Goal: find, among 12 crystals that contain nickel, a crystal with an elastic constant C13 of 160.42 GPa, within 4.00 GPa. We run PBEsol in Quantum ESPRESSO on one candidate at a time.

Here is the formation energy of each candidate, from earlier calculations:

```
candidate  structure  formation energy (eV/atom)
HfNi2Si2      I4/mmm                       -0.82
FeNiPt2       P4/mmm                       -0.20
NiMo          P4/mmm                        0.00
ScNi       CsCl type                       -0.50
HfNiRuSi2      I-4m2                       -0.77
ZnNiCu2       P4/mmm                       -0.13
AlNiCu          P3m1                       -0.14
ZnNi          P4/mmm                       -0.27
NiRu3          P-6m2                        0.07
FeNi          P4/mmm                       -0.06
NiRu2       P6_3/mmc                        0.10
Al2NiCu       P4/mmm                       -0.45
```

Looking at earlier results for crystals that contain nickel, we see that a higher formation energy usually comes with a higher elastic constant C13. That tells us where to look.

First up is Al2NiCu: 136.46 GPa. This is too low. A crystal with a higher formation energy is next. This is ZnNi, with a formation energy of -0.27 eV/atom. It gives 159.56 GPa. That matches the target of 160.42 GPa within the tolerance, so this crystal is the one we wanted.